# Search among crystals of space group Cmm2 for a target density of states near the Fermi level

Target: a density of states near the Fermi level of 0.59 states/eV per atom, within 0.03 states/eV per atom. Candidates: 11 crystals of space group Cmm2. Method: r2SCAN in GPAW, one candidate per run.

From earlier calculations, the mean nearest-neighbour distance is known for each candidate. The values are:

\begin{tabular}{lr}
\hline
candidate & mean nearest-neighbour distance (Å) \\
\hline
W3Mo5 & 2.73 \\
Ta3Ge2PbC2 & 2.25 \\
Si3Ge2PbC2 & 2.11 \\
Zr3Ge2PbC2 & 2.27 \\
NbW2Mo3 & 2.73 \\
Ta5W3 & 2.76 \\
Cr5W3 & 2.48 \\
Nb5W3 & 2.77 \\
Cu3AsSe2S2 & 2.35 \\
Zr3TaGe2C2 & 2.20 \\
TiTa3Mo4 & 2.71 \\
\hline
\end{tabular}

For crystals of space group Cmm2, earlier results link a larger mean nearest-neighbour distance to a higher density of states near the Fermi level in most cases. Candidates are chosen with this in mind.

The search starts with Cu3AsSe2S2, which gives 0.22 states/eV per atom. Since the value is below the target, the search moves to a larger mean nearest-neighbour distance. Nb5W3, at 2.77 Å, yields 0.89 states/eV per atom. The value is too high. The candidate Cr5W3 has a smaller mean nearest-neighbour distance, 2.48 Å, and its result is 0.60 states/eV per atom. This crystal is the one sought, and the search stops after three runs.